This search covers 11 crystals that contain hafnium, and the aim is a longitudinal speed of sound of 4.339 km/s within 0.070 km/s. Candidates are calculated one by one with PET-MAD-S 1.6 in UPET.

For every candidate, the known mean atomic mass is given in the following table.

```
candidate   structure  mean atomic mass (u)
ScHfN2           R-3m                 62.87
Zr2HfW3N6          P3                 83.04
Zr3Hf2N5         R-3m                 70.07
HfTiN2          P-6m2                 63.59
ZrHfTi2N4        P2/m                 52.68
Zr5HfCN5           Cm                 59.72
HfWSi            P3m1                130.14
HfTi2CN2       I4/mmm                 52.37
HfTiAsC          P3m1                 78.32
Ca3ZrHf2N6       C2/m                 54.37
Zr5HfN4            Pm                 69.06
```

The choice draws on earlier results for crystals that contain hafnium: those with a higher mean atomic mass mostly show a lower longitudinal speed of sound.

1. The first candidate is HfTi2CN2, with a longitudinal speed of sound of 7.599 km/s.
2. With the result too high, HfWSi is chosen for its higher mean atomic mass of 130.14 u. It yields 4.387 km/s.

With 4.387 km/s, HfWSi meets the target of 4.339 km/s, after two runs.